For CrSi2 (P6_222), we look for the pressure that gives a density of 5.03 g/cm³ within 0.01 g/cm³. Each run is a calculation with optB88-vdW in CP2K. The setup permits calculations at 0, 1.5, 3 and 4.5 GPa, and no other values can be chosen.

Starting at 0 GPa, the value comes out as 4.99 g/cm³. It is known that pressure raises the density. With the present value too low, the search therefore continues with 3 GPa, and the result is 5.07 g/cm³. A straight line through the last two runs reaches the target at about 1.5 GPa. The nearest available setting is 1.5 GPa, which gives 5.03 g/cm³. With this value the target of 5.03 g/cm³ is met within the tolerance, and the search is finished.